A target band gap among crystals that contain barium

The task is to find, among 13 crystals that contain barium, a crystal whose band gap is 2.64 eV to within 0.10 eV. I run RPBE calculations in SIESTA for one candidate after another. Before these calculations, I relaxed the crystal structures with PBE.

For every candidate I already know the mean atomic mass, as the following table shows.

```
candidate          structure  mean atomic mass (u)
BaTiSnPbO6          P4_2/mmc                  60.7
BaMnO3      cubic perovskite                  48.1
BaRh2B2               I4/mmm                  73.0
BaZnSbF               P4/nmm                  85.9
BaSrV2S6               P-6m2                  51.9
BaNi2As2              I4/mmm                  80.9
BaSr2P2O8               R-3m                  38.7
BaSrTa2O6             P4/mmm                  68.3
BaSrZr2O6               Imm2                  50.3
BaCaZr2O6             P4/mmm                  45.6
BaPdF4                I4/mcm                  53.3
BaTiAl2O6                R32                  33.5
BaGa2B2               I4/mmm                  59.7
```

For crystals that contain barium, earlier results suggest that the band gap is mostly smaller where the mean atomic mass is higher. I let this guide the search. My first calculation is for BaZnSbF, and it gives 0.00 eV. Too low, so the next candidate should have a lower mean atomic mass. I pick BaTiSnPbO6, with 60.7 u, which gives 2.64 eV. This candidate is the one I wanted, found after two runs.